For Co4RuSi10 (C2/m), the pressure is sought that brings the density to 5.20 g/cm³, within 0.01 g/cm³, using PET-OMat-S calculations in UPET. Calculations are available only at 0, 2, 4 and 8 GPa.

Run one, at 0 GPa: 5.18 g/cm³. So far the result is too low. Because pressure raises the density, the search moves to 4 GPa. The result there is 5.31 g/cm³.

With the target bracketed by 0 GPa and 4 GPa, the next setting is 2 GPa, which yields 5.25 g/cm³. The search ends without a match. The neighbouring settings 0 GPa and 2 GPa give results on either side of 5.20 g/cm³, both outside the tolerance. 0 GPa comes closest, with 5.18 g/cm³. Linear interpolation puts the target at about 0.6 GPa.